The task is to find the thickness of a film with (11-20) faces that brings the minimum direct gap of Zn2BeTeSe2 (P3m1) to 2.14 eV, within 0.04 eV. Each run is a PBEsol calculation in GPAW 26.7.0. The crystal structures were relaxed beforehand with HSE06. Runs are available only at 4, 6, 8 and 9.9 Å.

The search starts at 8 Å, which gives 2.06 eV.

We are below the target. To learn the direction, a second run is needed. At 4 Å it gives 2.89 eV.

One result at 4 Å and one at 8 Å enclose the target. The next setting, 6 Å, lies in between. It yields 2.15 eV.

That result is close enough to the target of 2.14 eV. The search stops here.